Picking a crystal by its volume per atom from crystals that contain indium

The goal is a volume per atom of 28.95 Å³, to within 0.80 Å³, among 9 crystals that contain indium. Candidates are calculated one after another with WC in SIESTA. The mean atomic mass of each candidate, known beforehand, is listed below.

```
candidate          mean atomic mass (u)
ScGaIn2O6 (R3)                     44.0
InPdSn2 (P-3m1)                   114.7
GaIn3Bi4 (P-43m)                  156.3
In2BrCl (R-3m)                     86.2
Ga5InSb3As3 (Cm)                   87.8
InAlN2 (R3m)                       42.5
ScInN2 (P-1)                       46.9
InCuSn2 (P-3m1)                   103.9
In2NiAg2Au (P3m1)                 116.8
```

Among crystals that contain indium, a higher mean atomic mass has mostly gone with a larger volume per atom in earlier results, and the search uses this. The first candidate is InAlN2, with a volume per atom of 13.10 Å³. Too low, so next comes a crystal with a higher mean atomic mass: In2NiAg2Au, at 116.8 u. It gives 17.31 Å³. The result is below the target. We move to a higher mean atomic mass and take GaIn3Bi4 (156.3 u), which gives 36.92 Å³. No crystal was found. Judging by the results and the search rule, the mean atomic mass should lie between 116.8 u and 156.3 u, yet every remaining candidate falls outside this interval. Closest was GaIn3Bi4, with 36.92 Å³.